The mean nearest-neighbour distance of SiC (wurtzite) is to be brought to 1.867 Å, within 0.001 Å, by varying the biaxial strain in the (10-10) plane. Each run is a PBEsol calculation in VASP. Runs are possible only at the following settings: -2.25, -1.5, -0.75 and 0 %.

First run: 0 %, giving 1.884 Å.

−1.5 % is chosen next, because the value is too high and stretching a crystal usually moves its atoms apart. It gives 1.868 Å.

That is within the tolerance. The search stops here, after two runs.